**Tuning ZnO (single layer) to a set ionisation energy through the biaxial strain in its plane**

Search for ZnO (single layer): at what biaxial strain in its plane is the ionisation energy equal to 5.9 eV, within 0.1 eV? Each run is an HSE06@PBE calculation in GPAW. Relaxation of the structures was done earlier, with PBEsol. Runs are available only at 0, +0.75, +1.5 and +3 %.

First run: 0 %, giving 5.5 eV. First run: extreme setting, value too low. Remaining settings lie on one side. Run at +0.75 % gives 5.6 eV. By a straight line through the last two results, the target lies near +3.00 %. So the next run is at +3 %. It gives 5.9 eV. That is close enough to 5.9 eV. Search done after three runs.